Finding the biaxial strain in the (10-10) plane that gives CoPd (R-3m) a chosen volume per atom

For CoPd (R-3m), I searched for the biaxial strain in the (10-10) plane that gives a volume per atom of 13.115 Å³ within 0.020 Å³, using calculations with EAM in LAMMPS. I could only run the calculations at -1.5, -0.75, 0, +0.75 and +1.5 %.

I began with a run at +1.5 %, which gave 13.399 Å³. Because stretching a crystal usually gives it more volume, and my value was too high, I tried 0 % next and obtained 13.210 Å³.

A linear estimate from the last two runs put the target at about -0.75 %. I could not use that value exactly, so I ran -0.75 % instead and obtained 13.115 Å³. The result is within the tolerance, which ended the search after three runs.